The aim is the biaxial strain in the (001) plane at which V4Zn5 (I4/mmm) has an in-plane stress of 2.0 GPa, within 0.2 GPa. Runs with PBEsol in GPAW are used to find it. The available settings are limited to -1.6, -0.8, +0.8 and +1.6 %.

At −0.8 %, the first result is −0.9 GPa. It is known that more stretching needs more tensile stress. The value so far being too low, +1.6 % was chosen next and gave 2.0 GPa. This is within the tolerance. The search ends after two runs.